How the minimum direct gap of BaTiO3 (Amm2) depends on strain along [010] under uniaxial stress: status of the search

The question for BaTiO3 (Amm2) is at which strain along [010] under uniaxial stress its minimum direct gap reaches 2.281 eV, within 0.030 eV. I am answering it with PBEsol calculations in Quantum ESPRESSO 7.5. For this question I am limited to the settings -1.5, 0, +1.5 and +3 %, and I cannot place runs between them.

I started at 0 %, which gives 2.497 eV. The value is above the target, and with a single point I cannot tell which way to move. I tried +3 % next and got 2.858 eV.

On a linear estimate through the last two runs, the target lies at about −1.8 %. I used −1.5 %, the nearest available, and obtained 2.291 eV. This result lies within the tolerance, and I ended the search at this point.